## Selection of a crystal with a prescribed formation energy from crystals that contain tantalum

Out of 9 crystals that contain tantalum, the search looks for one with a formation energy of −1.676 eV/atom ± 0.030 eV/atom. Each candidate is calculated in turn with PET-OMat-S in UPET. The mean nearest-neighbour distance of each candidate is known from earlier calculations and is listed below.

| candidate | structure | mean nearest-neighbour distance (Å) |
|---|---|---|
| TaNbWMo3 | Cmm2 | 2.75 |
| Ta2MoSi6 | C222 | 2.56 |
| Ta3NbP4 | Pmm2 | 2.54 |
| TaNbB2 | Cc | 2.15 |
| Hf5TaN6 | P2/m | 2.25 |
| Zr3Ta3Sb4 | Amm2 | 2.88 |
| TaNbAsP | Imm2 | 2.57 |
| TaCrP8 | C2 | 2.25 |
| TaAlCoPt | P4mm | 2.56 |

Earlier results for crystals that contain tantalum show that those with a larger mean nearest-neighbour distance mostly have a higher formation energy. This guides the choice of the next candidate. Calculated first, TaAlCoPt has a formation energy of −0.631 eV/atom. The value is above the target. Next comes a crystal with a smaller mean nearest-neighbour distance: Hf5TaN6, at 2.25 Å. Its result is −1.664 eV/atom. This crystal is the one that was sought, and the search ends here.